**Search over shear strain between [110] and [001] for a chosen band gap in SiGe (zinc blende)**

For SiGe (zinc blende), the shear strain between [110] and [001] giving a band gap of 0.778 eV within 0.020 eV is sought by calculation (G0W0@PBE, VASP 6.6.1). The structures used here were first relaxed with r2SCAN. Runs can be set up at 0, +1.8, +3.6 and +5.4 %. Intermediate settings are not possible.

At 0 % the first run gives 1.007 eV.

The starting setting was the end of the available range, and its value was too high. The search can move in one direction only. Next: +3.6 %, giving 0.792 eV.

That meets the target 0.778 eV within tolerance. Search stopped after two runs.